Goal: find the pressure at which GeBi2Te2Se2 (R-3m) has a lattice parameter a of 4.0547 Å, give or take 0.0100 Å. Method: r2SCAN+rVV10 in VASP 6.6.1. Calculations were possible at 0, 2, 4 and 6 GPa, and at no other settings.

At 0 GPa the result is 4.1636 Å.

The value so far is too high. Since pressure usually shortens the lattice parameters, the next run goes to 2 GPa, which gives 4.0490 Å. That meets the target of 4.0547 Å within the tolerance. The search is finished.